The question was what strain along [010] under uniaxial stress brings the mean nearest-neighbour distance of Si9Ge (Cm) to 2.3570 Å, give or take 0.0003 Å. I searched for the answer with PBEsol in VASP. Of all the settings, only -2, -1, 0, +1 and +2 % are open to me for runs.

My first run, at 0 %, gave 2.3556 Å. The value so far was too low. Since stretching a crystal usually moves its atoms apart, I knew which side to go to, and the next run at +1 % gave 2.3569 Å. This is close enough to 2.3570 Å, and the search ended with that run.